In this exercise we look among 12 crystals that contain silicon for one with an elastic constant C13 of 125.62 GPa, within 5.00 GPa. The elastic constant C13 is calculated for one candidate at a time with PET-OMat-S in UPET 0.3.1. Before starting, we gather the formation energy of each candidate from earlier calculations in the following table.

```json
[
  {"candidate": "VSi5C6", "structure": "P3m1", "formation energy (eV/atom)": -0.15},
  {"candidate": "Si6Ge5Sn", "structure": "P3m1", "formation energy (eV/atom)": 0.06},
  {"candidate": "AuSi", "structure": "NiAs type", "formation energy (eV/atom)": 0.15},
  {"candidate": "Ni2PtRu2Si10", "structure": "R3m", "formation energy (eV/atom)": -0.36},
  {"candidate": "Si3Sn2C5", "structure": "P3m1", "formation energy (eV/atom)": 0.32},
  {"candidate": "TiPt6Si2", "structure": "P-6", "formation energy (eV/atom)": -0.65},
  {"candidate": "SrSi2", "structure": "CdI2 type", "formation energy (eV/atom)": -0.36},
  {"candidate": "CoPtSi", "structure": "half-Heusler", "formation energy (eV/atom)": -0.54},
  {"candidate": "Pt8Si3Ge", "structure": "I4/mmm", "formation energy (eV/atom)": -0.63},
  {"candidate": "CoMoSi4", "structure": "R-3m", "formation energy (eV/atom)": -0.24},
  {"candidate": "Si3Ge4Pb", "structure": "P3m1", "formation energy (eV/atom)": 0.15},
  {"candidate": "Co2NiPtSi2Ge2", "structure": "P4mm", "formation energy (eV/atom)": -0.29}
]
```

We can guide the search with a trend seen in earlier results for crystals that contain silicon: where the formation energy is higher, the elastic constant C13 is mostly lower.

The calculation for TiPt6Si2, our first candidate, yields 178.46 GPa. Too high. A crystal with a higher formation energy should bring us closer, so we try Co2NiPtSi2Ge2 with -0.29 eV/atom, which gives 125.57 GPa. With this result the search is over, because this crystal is the one being sought.